To find where the Fermi velocity of Ti2CN (P4/mmm) equals 5.855 ×10⁵ m/s within 0.008 ×10⁵ m/s, we vary the biaxial strain in the (100) plane and calculate each setting with PBE in VASP. We compute this quantity only at 0, +0.5, +1 and +1.5 %.

We start at 0 % and obtain 5.903 ×10⁵ m/s. The search starts at one end of the range, where the value turns out too high. The remaining settings all lie on one side, and the run with +0.5 % returns 5.869 ×10⁵ m/s. This moves toward the target without reaching it. A further step to +1.5 % gives 5.791 ×10⁵ m/s. The target lies between the results at +0.5 % and +1.5 %, so we run at +1 % next, which gives 5.831 ×10⁵ m/s. Neither +0.5 % nor +1 % yields a result within the tolerance, although the target of 5.855 ×10⁵ m/s lies between them. We report +0.5 % as the closest, with 5.869 ×10⁵ m/s, and a straight line through both results meets the target at about +0.68 %.